**Matching a wanted volume per atom within crystals of space group C2/m**

To find which of 12 crystals of space group C2/m reaches a volume per atom of 25.3 Å³ (within 0.4 Å³), I ran vdW-DF-C09 in SIESTA on one candidate after another.

I started from the mean atomic mass, which is known for all candidates:

```
candidate  mean atomic mass (u)
YNbO4                     40.97
NbMoS4                    52.85
FePTe3                    93.92
HgMo4Pb                  131.93
Pt2RhTe6                 139.85
TiSi3O8                   21.68
AlBSb2                    70.33
FePS3                     36.60
ZrHf2Se6                 102.45
AlBP2                     24.93
BiSeS                    106.67
AlBAs2                    46.91
```

In earlier results for crystals of space group C2/m, the ones with a higher mean atomic mass mostly had a larger volume per atom, which is what I used here.

The first candidate is NbMoS4, and its volume per atom comes out as 18.1 Å³. The value is too low, so BiSeS is tried next for its higher mean atomic mass of 106.67 u. It gives 25.2 Å³. So this crystal is the answer, after two runs.